## Crystals that contain yttrium: search by volume per atom

Which of the 11 crystals that contain yttrium has a volume per atom of 19.06 Å³, to within 0.80 Å³? Calculations with PBEsol in VASP answer this, taking one candidate at a time.

Values of mean atomic mass, already known for all candidates, are as follows.

```
candidate   structure  mean atomic mass (u)
CaY              C2/m                    64
YC2            I4/mmm                    38
YI              P-3m1                   108
NaY         CsCl type                    56
YCuCl4            I-4                    49
Y2CF2           P-3m1                    46
YB          rock salt                    50
YHg         CsCl type                   145
YIn         CsCl type                   102
Ca3Y       Cu3Au type                    52
YPd2P2         I4/mmm                    73
```

Rule from earlier results, limited to crystals that contain yttrium: a higher mean atomic mass mostly goes with a larger volume per atom. This rule guides the choice. The first run, on Y2CF2, yields 14.39 Å³. The result falls short of the target. The next candidate has a higher mean atomic mass: CaY (64 u), giving 34.30 Å³. A straight line through the last two results puts the target at a mean atomic mass of about 50 u. Of the crystals left, YB comes nearest, with 50 u, and gives 18.55 Å³. The tolerance is met, and this crystal is the one looked for. The search took three runs.